For Hf2TeSe2S (single layer), the share of Hf replaced by Zr is varied until the ionisation energy equals 5.375 eV within 0.006 eV. Each run is an r2SCAN calculation in GPAW 26.7.0. The accessible settings are limited to 0, 25, 50, 75 and 100 %.

The first run, at 50 %, gives 5.340 eV. The value is too low, and the direction of change is not yet known. A second run at 100 % gives 5.398 eV. From a straight line through the two latest results, the target falls at roughly 80 %. The closest available setting is 75 %. It yields 5.371 eV. The result meets the target of 5.375 eV within tolerance. The search ends after three runs.

For reference, the runs described above are tabulated here in chronological order.

\begin{tabular}{lr}
\hline
share replaced (\%) & ionisation energy (eV) \\
\hline
50 & 5.340 \\
100 & 5.398 \\
75 & 5.371 \\
\hline
\end{tabular}